Using r2SCAN+rVV10 in VASP 6.6.1, I looked for the biaxial strain in the (0001) plane that brings the mean nearest-neighbour distance of WSe2 (P6_3/mmc) to 2.527 Å, to within 0.001 Å. I should say that runs are possible at -2, -1, 0, +1 and +2 % and at nothing in between.

I started at 0 %, which gave 2.529 Å. The value so far is too high. Since stretching a crystal usually moves its atoms apart, the next setting belongs on the side that corrects this, so I tried -1 %, which gives 2.523 Å. The two neighbouring settings -1 % and 0 % give results on either side of 2.527 Å, and neither is within the tolerance. The better of them is 0 %, with 2.529 Å. A straight line between the two results meets the target at about -0.3 %, which falls between the available settings.